We look for a shear modulus of 25 GPa, within 1 GPa, among 10 crystals of space group Cm that contain antimony. One crystal is calculated at a time. The method is PET-OMat-S, and the program is UPET.

Each candidate has a known formation energy from previous calculations. The table shows these values.

| candidate | formation energy (eV/atom) |
|---|---|
| Al2GaInSb4 | -0.1261 |
| AlGaInSb3 | -0.1196 |
| Ni2SbAs | -0.2485 |
| Al2Ga3SbAs3P | -0.3299 |
| Ga6SbAs5 | -0.2806 |
| Mg4In8SbAs3 | -0.1113 |
| Al2GaSbP2 | -0.3752 |
| TaNbSb2As2 | -0.2780 |
| AlGa3In2Sb6 | -0.1134 |
| Al2In6SbN7 | -0.0711 |

Earlier results for crystals of space group Cm that contain antimony show a trend. Those with a higher formation energy mostly have a lower shear modulus. This trend guides the choice of candidates.

Candidate one is AlGa3In2Sb6. Its calculated shear modulus is 23 GPa.

This is too low. So a crystal with a lower formation energy is next: Al2GaInSb4, with -0.1261 eV/atom. It gives 24 GPa.

This matches the target of 25 GPa within the tolerance. The search ends with this crystal.